# Finding the biaxial strain in the (10-10) plane for a target mean nearest-neighbour distance in ScAl2InN4 (P3m1)

This search concerns ScAl2InN4 (P3m1) and its mean nearest-neighbour distance. The target is 1.9793 Å, with a tolerance of 0.0010 Å. The setting to vary is the biaxial strain in the (10-10) plane, and the runs use PBE in VASP 6.6.1. The available settings are limited to -1, 0, +1 and +2 %.

A first calculation at 0 % yields 1.9734 Å. The current value is too low. From physics, stretching a crystal usually moves its atoms apart. The search therefore moves to +2 %. This run gives 1.9866 Å. Drawing a straight line through the last two results gives about +0.9 % for the target. The nearest setting available is +1 %. It yields 1.9798 Å. That meets the target of 1.9793 Å. No further runs are needed.